**Which of the crystals that contain oxygen has the wanted band gap**

The task is to find, among 12 crystals that contain oxygen, one whose band gap is 4.326 eV to within 0.100 eV. Each candidate is calculated separately with rSCAN in VASP 6.6.1.

From earlier calculations we know the mean nearest-neighbour distance of each candidate. These values are collected below.

```
candidate   structure  mean nearest-neighbour distance (Å)
Rb2CO3       P6_3/mcm                               1.8331
K2MgC2O6         R-3m                               1.6231
HfGeO4          I-4m2                               1.9195
Ge2SnO6            C2                               1.7655
Si2GeSnO8          P1                               1.6867
YPO4         I4_1/amd                               1.6641
ZrHf2Pb3O9     P4/mmm                               2.2247
Sc2Si2O7        Fd-3m                               1.8412
RbO              Immm                               2.1605
Si3GeO8          Cmmm                               1.7758
ScInCu2O4       P-3m1                               1.9083
FeSbO3           P4mm                               1.9541
```

The choice is guided by earlier results for crystals that contain oxygen, in which a larger mean nearest-neighbour distance mostly comes with a smaller band gap.

Our first choice is ScInCu2O4, and its band gap is 1.079 eV. The value falls short of the target, which points to a crystal with a smaller mean nearest-neighbour distance. K2MgC2O6 has 1.6231 Å, and its calculation gives 4.773 eV. A straight line through the last two results puts the target at a mean nearest-neighbour distance of about 1.6576 Å. Among the remaining candidates, YPO4 comes nearest, with 1.6641 Å, and gives 6.588 eV. The result for YPO4 moved away from the target, against the rule of thumb, so the mean nearest-neighbour distance is not all that counts. The search continues. Since the value is too high, we choose Rb2CO3, whose mean nearest-neighbour distance is larger, at 1.8331 Å. Its result is 4.493 eV. From a straight line through the two latest results, we expect the target near a mean nearest-neighbour distance of 1.8466 Å. The nearest remaining candidate is Sc2Si2O7, with 1.8412 Å, which gives 4.314 eV. Since this result lies within the tolerance, this crystal is the one sought.